Which of the crystals that contain oxygen has the wanted band gap

The task: among 10 crystals that contain oxygen, find one with a band gap of 2.64 eV, within 0.10 eV. Each candidate is calculated in turn with r2SCAN in the unnamed plane-wave code. We start from earlier calculations. They give the following mean nearest-neighbour distance for the candidates.

```
candidate,mean nearest-neighbour distance (Å)
LuScB2O6 (R-3),1.54
BaSO4 (Cmcm),1.69
TiO2 (Pbcn),1.87
K2BiSbO4 (C2),2.19
BaZrO3 (cubic perovskite),2.28
CaZrAl2O6 (R32),1.93
ZrAl2PbO6 (R32),1.97
Sc2ZrPbO6 (R32),2.05
CaGeO3 (cubic perovskite),2.02
SrSc2ZrO6 (P4/mmm),2.13
```

Earlier results for crystals that contain oxygen show a trend. Those with a larger mean nearest-neighbour distance mostly have a smaller band gap. This guides the choice.

1. Candidate one is SrSc2ZrO6. Its calculated band gap is 1.69 eV.
2. That is too low. So a crystal with a smaller mean nearest-neighbour distance comes next: ZrAl2PbO6, whose mean nearest-neighbour distance is 1.97 Å. It gives 2.44 eV.
3. A straight line through the last two results puts the target at a mean nearest-neighbour distance of about 1.93 Å. Of those left, CaZrAl2O6 comes nearest, at 1.93 Å. It gives 4.23 eV.

The search ends here without a match. From the results so far and the rule behind the search, the wanted crystal should have a mean nearest-neighbour distance between 1.93 Å and 1.97 Å. None of the untried candidates falls in that range. The closest result came from ZrAl2PbO6, at 2.44 eV.